At which strain along the line at right angles to a shortest lattice vector under uniaxial stress does the band gap of Ga3TeS2 (single layer) come to 1.660 eV, within 0.010 eV? This was determined from PBE calculations in SIESTA 5.4.2. Only the settings 0, +0.75, +1.5 and +3 % are accessible in the present set of runs.

Our initial setting of 0 % gives 1.783 eV. +1.5 % was tried next, because the first run, made at the end of the range of settings, gave a value that was too high and left candidates on one side only. It gave 1.664 eV. This lies within the tolerance, and the search for 1.660 eV ended after two runs.